At what biaxial strain in the (010) plane does the minimum direct gap of HfZn2SnO6 (P2_1/c) come to 2.76 eV, within 0.04 eV? Calculations with PBEsol in VASP answer this. The available settings are limited to -3, -1.5, 0, +1.5 and +3 %.

The first calculation is done at 0 %. It comes out at 2.43 eV. Too low so far. To see which way the value moves, we make a second run at -1.5 %, which gives 2.62 eV. Drawing a straight line through the last two results, we expect the target near -2.6 %. We take the closest available setting, -3 %, and get 2.78 eV. The result falls within the tolerance, so the search is finished after three runs.